We search 14 crystals of space group Fd-3m for a transverse speed of sound of 4.602 km/s, within 0.100 km/s, calculating one candidate after another with SevenNet-l3i5 as implemented in SevenNet 0.13.0.

The volume per atom of every candidate is already known from earlier calculations. The table below collects these values.

```
candidate,volume per atom (Å³)
LiReO4,14.45
Sc2Zr2O7,12.44
SnS2,24.40
SnSe2,28.47
SnTe2,35.46
La2Mn2O7,12.76
TiVC2,9.56
Sr2NF,19.34
Lu2Mn2O7,11.02
Sc2Hf2O7,12.17
TiO2,24.79
Sc2Sn2O7,12.14
Sc2Ti2O7,10.96
Cd2Ru2O7,12.26
```

Looking at earlier results for crystals of space group Fd-3m, a larger volume per atom usually comes with a lower transverse speed of sound. The search makes use of this.

The search opens with Sr2NF, and its transverse speed of sound is 2.694 km/s. The value falls short, so we move to TiVC2, with a smaller volume per atom of 9.56 Å³, and obtain 5.427 km/s. A straight line through the last two results puts the target at a volume per atom of about 12.51 Å³. Of the remaining candidates, Sc2Zr2O7 (12.44 Å³) comes closest, and it gives 3.892 km/s. From a linear estimate based on the last two results, the target lies at a volume per atom of about 11.11 Å³. Among those left, Lu2Mn2O7 is nearest (11.02 Å³) and gives 3.534 km/s. Here the trend fails: Lu2Mn2O7 lands further from the target, so factors other than the volume per atom must play a part. The search goes on. Since the result is below the target, the next candidate should have a smaller volume per atom. We pick Sc2Ti2O7 (10.96 Å³), which gives 4.638 km/s. So this crystal is the one sought, found in five runs.